## Which thickness of a film with (010) faces gives Ga (Cmce) the surface energy we want?

At which thickness of a film with (010) faces does the surface energy of Ga (Cmce) reach 0.983 J/m², to within 0.020 J/m²? Calculations with PET-MAD-S 1.6 in UPET can answer that. The search is confined to 3.8, 7.6, 11.5 and 15.3 Å, as these are the only settings at which runs can be made.

At 3.8 Å, the starting point, the result is 0.702 J/m². With the first run at a limit of the range and its value too low, the remaining candidates all lie on one side. Trying 7.6 Å next gives 0.975 J/m². That meets the target within the tolerance, so no further runs are needed.